We look for the pressure at which ScH4NF4 (I4/mcm) has a minimum direct gap of 6.93 eV (to within 0.01 eV), using r2SCAN+D3(BJ) in VASP 6.6.1. Runs can be performed at 0, 2, 4 and 6 GPa, but not at any intermediate setting.

Starting at 0 GPa, we obtain 6.78 eV. Starting from an extreme setting, the first result came out too low. This leaves the settings on one side only, and the next run, with 2 GPa, yields 6.85 eV. Drawing a straight line through the latest two points puts the target near 4.3 GPa. At 4 GPa, the closest setting, the result is 6.89 eV. By a linear estimate the target lies near 6.0 GPa. The nearest setting we can use is 6 GPa, which gives 6.93 eV. This is within the tolerance, so the search ends here after four runs.

All the runs described above appear in the following table, in the order in which they were made.

| pressure (GPa) | minimum direct gap (eV) |
|---|---|
| 0 | 6.78 |
| 2 | 6.85 |
| 4 | 6.89 |
| 6 | 6.93 |